Search among 9 crystals of space group P-3m1 for one with a maximum zone-centre phonon frequency without LO shift of 659.30 cm⁻¹, with a tolerance of 20.00 cm⁻¹. The maximum zone-centre phonon frequency without LO shift of each candidate is calculated in turn, with MACE-MPA-0 in MACE 0.3.16.

Known mean atomic mass for all candidates:

<table>
<tr><th>candidate</th><th>mean atomic mass (u)</th></tr>
<tr><td>Ba3Zr2TiO9</td><td>52.4</td></tr>
<tr><td>TiVN2</td><td>31.7</td></tr>
<tr><td>TaNb2P3</td><td>76.6</td></tr>
<tr><td>GaIn2Cu3O6</td><td>48.8</td></tr>
<tr><td>LuYO3</td><td>62.4</td></tr>
<tr><td>Y2PTe2Se</td><td>90.5</td></tr>
<tr><td>Li2AlGaO4</td><td>21.8</td></tr>
<tr><td>La2YSc3O9</td><td>43.0</td></tr>
<tr><td>LuInCu2O4</td><td>60.1</td></tr>
</table>

For crystals of space group P-3m1, past results show a higher mean atomic mass usually together with a lower maximum zone-centre phonon frequency without LO shift. Candidates are picked accordingly.

Starting with TaNb2P3, the result is 342.64 cm⁻¹.

Since this falls short, a candidate with a lower mean atomic mass is chosen: GaIn2Cu3O6 (48.8 u), which returns 649.42 cm⁻¹.

This is the crystal we were looking for, so the search stops here.